# Finding a crystal of the desired minimum direct gap among crystals of space group P3m1

The search covered 9 crystals of space group P3m1, and the aim was a minimum direct gap of 1.5 eV, within 0.1 eV. The minimum direct gap was obtained for each candidate in turn with HSE06 in VASP. Before these calculations, the structures had been relaxed with a different method, PBEsol.

The mean atomic mass of each candidate was already known and is listed in the following table.

| candidate | mean atomic mass (u) |
|---|---|
| Ge2SnTe3 | 108 |
| MgZn3O4 | 36 |
| Al2CS | 25 |
| Si5Ge3 | 45 |
| TiSi2C3 | 23 |
| GaIn2P3 | 65 |
| MgCdNF | 42 |
| SrZnCdAs2 | 83 |
| Mg3HgSe2S2 | 62 |

Previous results had indicated that, among crystals of space group P3m1, a higher mean atomic mass usually meant a smaller minimum direct gap, and candidates were chosen with this in view.

The first candidate was MgZn3O4, whose minimum direct gap came out at 2.9 eV. As the value was above the target, SrZnCdAs2 was calculated next, having a higher mean atomic mass, 83 u. It gave 1.0 eV. By a linear estimate through the last two results, the target lay at a mean atomic mass of about 71 u. Of those not yet calculated, GaIn2P3, at 65 u, came closest. It gave 1.4 eV. It was thus the crystal that had been looked for, with a result matching the target of 1.5 eV.